# Pressure and the minimum direct gap of CsInCl4 (P4_2/nmc): locating a target value

Exercise: at which pressure does the minimum direct gap of CsInCl4 (P4_2/nmc) reach 4.48 eV, within 0.01 eV? We answer this with calculations using LAK in VASP 6.6.1. The structures used here come from an earlier relaxation with PBEsol. Calculations are available only at 0, 2, 4 and 8 GPa.

We start at 0 GPa. The result is 4.54 eV. The first run used a setting at one end of the range, and its value is too high. Only settings on one side remain. The next run uses 4 GPa. It gives 4.43 eV. Draw a straight line through the last two results. It meets the target near 2.2 GPa. We run at 2 GPa, the closest setting. The result is 4.48 eV. That is within the tolerance, and no further run is needed.